We searched for the strain along [0001] under uniaxial stress at which FeSbO3 (R3m) had a volume per atom of 12.90 Å³, allowing a deviation of 0.01 Å³. All runs used r2SCAN in VASP 6.6.1. We restricted ourselves to -1.5, -0.75, 0, +0.75 and +1.5 %, because no calculations could be carried out at any other setting.

We started at 0 % and got 13.04 Å³. We were too high at this stage. Since stretching a crystal usually gives it more volume, we moved to −0.75 %, on the side that should correct this. That run gave 12.97 Å³. Using a linear estimate from the last two runs, we expected the target at about −1.50 %. The run at −1.5 %, the nearest available setting, gave 12.90 Å³. The value lay within the tolerance, and the search was complete after three runs.